The aim here is to find the biaxial strain in the (111) plane at which InAs (rock salt) has a maximum zone-centre phonon frequency without LO shift of 110 cm⁻¹, to within 1 cm⁻¹. The runs were done with r2SCAN in GPAW 26.7.0. Bear in mind that we can only look at -0.8, 0, +0.8 and +1.6 %, since those are the settings for which runs can be done here.

At 0 %, the starting point, the result is 116 cm⁻¹. The result lies above the target. To learn which way to move, a second run was made at +1.6 %, and it gives 110 cm⁻¹. That meets the target within the tolerance, which ends the search after two runs.